**The share of Zr replaced by Ti at which Zr2N2O (I4/mmm) reaches a given electronic permittivity**

For Zr2N2O (I4/mmm), which share of Zr replaced by Ti gives an electronic permittivity of 7.11, within 0.09? Each run is an r2SCAN calculation in the unnamed plane-wave code. The calculations can be done at 0, 25, 50 and 75 % and at no other setting.

Start at 25 %. Result: 5.83. The result is below the target. To find the direction, a second run is made at 0 %. Result: 5.30. From the last two runs, a straight line puts the target at about 85 %. At 75 % the value is 7.13. The target was 7.11. This result is within the tolerance, so the search ends.

The following table gives each run in the order it was made.

| share replaced (%) | electronic relative permittivity |
|---|---|
| 25 | 5.83 |
| 0 | 5.30 |
| 75 | 7.13 |